Problem: at which biaxial strain in the (001) plane does the mean nearest-neighbour distance of BaCu2S2 (I4/mmm) reach 2.558 Å, within 0.001 Å? Calculations with PET-OMat-S+D3(BJ) in UPET 0.3.1 answer this. The set of settings for which results can be obtained is limited to 0, +1, +2 and +3 %.

The search begins at 0 %, where the value is 2.544 Å. The current result is too low. It is known that stretching a crystal usually moves its atoms apart. The search therefore moves to +2 %, which yields 2.558 Å. The tolerance is met, so no further run is needed.